**Matching a required mean nearest-neighbour distance within a set of crystals of space group Imm2**

Using PBE in GPAW, the mean nearest-neighbour distance is calculated for one candidate after another, in order to find which of 11 crystals of space group Imm2 reaches 2.59 Å within 0.04 Å. The following table gives the mean atomic mass of all candidates, as known beforehand.

| candidate | mean atomic mass (u) |
|---|---|
| MgCd4Te5 | 111.2 |
| Cu2Te | 84.9 |
| Cd2HgSeS2 | 94.8 |
| ZrTaNbN3 | 67.9 |
| NaCdAu2Ge2 | 112.4 |
| Sn2Pb6Se7S | 129.1 |
| Zn4HgTe5 | 110.0 |
| SrHfAl2O6 | 41.6 |
| RbK3Te4Se | 88.0 |
| Zn2CdO3 | 48.5 |
| Ga2SeS2 | 56.5 |

Among crystals of space group Imm2, a higher mean atomic mass has in earlier results mostly gone with a larger mean nearest-neighbour distance, and the search is guided accordingly.

1. The first candidate is Sn2Pb6Se7S, whose mean nearest-neighbour distance comes out as 2.98 Å.
2. The result lies above the target. The next choice is therefore Cd2HgSeS2, whose mean atomic mass of 94.8 u is lower. Its result is 2.59 Å.

As this agrees with the target value of 2.59 Å within the tolerance, this crystal is the one sought.